Using PBE in VASP, we will search for the share of Se replaced by Te at which the density of MgZnSe2 (P3m1) comes to 4.079 g/cm³, allowing a deviation of 0.020 g/cm³. For this question, the allowed settings are 0, 12.5, 62.5, 87.5 and 100 %. A run at any other setting is not possible.

At 87.5 %, the first run comes out at 4.434 g/cm³. Too high so far. One run is not enough to tell the direction, so the next calculation is at 12.5 %, giving 4.141 g/cm³.

Right direction, not far enough. So the next setting is 0 %, and the result is 4.073 g/cm³. This result is close enough to the target of 4.079 g/cm³, and the search stops here after three runs.